Among 13 crystals that contain tin, I searched for a Debye temperature of 395.90 K within 20.00 K, running MACE-MPA-0 in MACE 0.3.16 for one candidate at a time. Mean atomic mass is available for all candidates beforehand:

```
candidate	structure	mean atomic mass (u)
CoRuSn4	P4/mmm	105.81
Cu2AuPdSn2	P4/nmm	111.32
CoNiSn8	C222	106.73
HfGe2SnO8	C222	47.54
TiCo2Sn	Heusler	71.11
AgAu3Sn4	Pmma	146.70
Mg6SnO7	R-3m	26.90
Sn2Sb2O7	Fd-3m	53.90
ZrSnC2	P3m1	58.49
HfSi2SnO8	I-4m2	40.11
GeSn2S3	P-3m1	67.70
CoNi2Cu3Sn2	Pm	75.55
TiSnO3	Imma	42.91
```

The choice is guided by earlier results for crystals that contain tin, where a higher mean atomic mass mostly came with a lower Debye temperature. I started with GeSn2S3. Result: 261.12 K. Too low, so next a crystal with a lower mean atomic mass: HfSi2SnO8 (40.11 u), which gives 579.80 K. Linear estimate from the last two points: mean atomic mass about 56.03 u. Nearest candidate left: Sn2Sb2O7 at 53.90 u. Result: 465.14 K. From a straight-line estimate the target should lie at a mean atomic mass of about 62.23 u. Next is ZrSnC2 (58.49 u), giving 352.25 K. Result after four runs: no hit. Based on the values so far and the search rule, the crystal being sought should have a mean atomic mass between 53.90 u and 58.49 u, but none of the untried candidates falls in that range. Closest was ZrSnC2 at 352.25 K.